Using PBEsol in VASP 6.6.1, the density of Mg2AsTe2 (P6_3/mmc) is calculated at several values of the pressure until it comes to 5.7 g/cm³, within 0.1 g/cm³. The available settings are 0, 1.5, 3 and 6 GPa. Runs at other values are not possible.

The first run, at 0 GPa, gives 5.1 g/cm³. The value so far is too low. Since pressure raises the density, the next setting should lie on the side that corrects this, so the next run uses 1.5 GPa. It gives 5.3 g/cm³. The value came closer but is still short of the target, so we continue to 3 GPa and get 5.4 g/cm³. From the last two results, a straight line meets the target at roughly 7.5 GPa. The run at 6 GPa, the closest available, gives 5.7 g/cm³. With this, the target 5.7 g/cm³ is met within the tolerance. The search is complete.